**Which of the sheets that contain bismuth has the required ionisation energy**

Which of 13 sheets that contain bismuth has an ionisation energy of 5.35 eV, within 0.05 eV? We calculated the ionisation energy for one candidate at a time with PBEsol in VASP 6.6.1.

Previous calculations provide the band gap for every candidate, listed below.

| candidate | band gap (eV) |
|---|---|
| Bi6Te6SeS2 | 0.860 |
| BiSb3Te2Se2S2 | 0.576 |
| Bi4Sb2Te3S6 | 0.651 |
| BiAsN2F2 | 2.395 |
| Bi4Se3S3 | 0.990 |
| Bi4Sb2Te6S3 | 0.705 |
| GaBi3Te6 | 0.351 |
| Bi3SbTeSe5 | 0.690 |
| GaBiS3 | 1.720 |
| CdBiClO2 | 3.198 |
| Bi6Sb2Se11S | 0.677 |
| CdBiSbTe4 | 0.577 |
| ZnBiSbTe4 | 0.359 |

Earlier results for sheets that contain bismuth suggest that the ionisation energy is mostly higher where the band gap is larger, and the search uses this as a guide. The search starts with BiSb3Te2Se2S2, giving 5.18 eV. The result is below the target, so we moved to Bi6Te6SeS2, whose band gap is larger at 0.860 eV. It gives 5.43 eV. A straight line through the last two results puts the target at a band gap of about 0.769 eV. Of those left, Bi4Sb2Te6S3 comes nearest (0.705 eV), and it gives 5.32 eV. This meets the target of 5.35 eV, so it is the crystal in question.